**MgB2 (P6/mmm): strain along [0001] under uniaxial stress for a specified volume per atom**

Task: find the strain along [0001] under uniaxial stress at which the volume per atom of MgB2 (P6/mmm) reaches 9.68 Å³, within 0.01 Å³. Calculations with vdW-DF-cx in SIESTA answer this. Calculations can be set up at -1.6, -0.8, 0, +0.8 and +1.6 % and at no other settings.

Run 1 is at 0 %: 9.75 Å³. The current value is too high, and stretching a crystal usually gives it more volume. The search therefore moves to -0.8 %. The result there is 9.68 Å³. The result lies within the tolerance, and no further runs are needed.